Among 10 films that contain sulfur, find one with an electron affinity of 3.434 eV to within 0.050 eV. Each candidate needs its own HSE06 calculation in VASP 6.6.1. The geometries come from an earlier relaxation with PBEsol.

Earlier calculations give the band gap of each candidate. They are listed below.

| candidate | crystal structure | film | band gap (eV) |
|---|---|---|---|
| Ge3Te2S(010) | Cm | 4.0 Å | 1.19 |
| Zn2SO(110) | P4/mmm | 9.5 Å | 1.92 |
| PtSnS(001) | P2_13 | 12.2 Å | 0.37 |
| Mg3TeSeS(100) | Imm2 | 8.5 Å | 3.05 |
| Ga10Hg5Se6S4(010) | – | 9 Å, S at the surface | 1.38 |
| Ti3S2O4(001) | – | 7 Å, S at the surface | 2.06 |
| CdPb3S4(11-20) | R-3m | 4.1 Å | 2.79 |
| ZnCd2SeS2(100) | Imm2 | 8.1 Å | 2.83 |
| Mg3Hg2SeS4(11-20) | R3m | 4.1 Å | 2.98 |
| AlAgS2(110) | I-42d | 9.9 Å | 3.14 |

Earlier work on films that contain sulfur helps here. In those crystals, the electron affinity mostly falls as the band gap rises. So we pick candidates accordingly. The first candidate is Ge3Te2S(010). Its electron affinity comes out at 3.794 eV. That is too high. So we pick a crystal with a larger band gap: Ga10Hg5Se6S4(010), whose band gap is 1.38 eV. It gives 3.903 eV. Ga10Hg5Se6S4(010) does not follow the rule of thumb. Its result is further from the target. Other things besides the band gap matter, so we press on. A larger band gap should bring the value down. So we try Zn2SO(110), at 1.92 eV. The result is 4.289 eV. This goes the wrong way. Zn2SO(110) breaks the rule of thumb, which shows that the band gap alone does not decide. The search continues. A larger band gap should bring the value down. So we try Mg3Hg2SeS4(11-20), at 2.98 eV. The result is 3.401 eV. That matches 3.434 eV. The search ends after four runs.